**Setting the volume per atom of Ni3Sn4 (C2/m) by varying the biaxial strain in the (001) plane**

The question is which biaxial strain in the (001) plane gives Ni3Sn4 (C2/m) a volume per atom of 18.464 Å³, with a tolerance of 0.020 Å³. PBE calculations in VASP 6.6.1 settle it. Runs are restricted to 0, +0.5, +1 and +1.5 %, and the search is confined to these settings.

At 0 %, the first calculation gives 18.351 Å³.

It is known that stretching a crystal usually gives it more volume. Because the current value is too low, the next run used +0.5 % and obtained 18.453 Å³. That result is within the tolerance, and the search stops after two runs.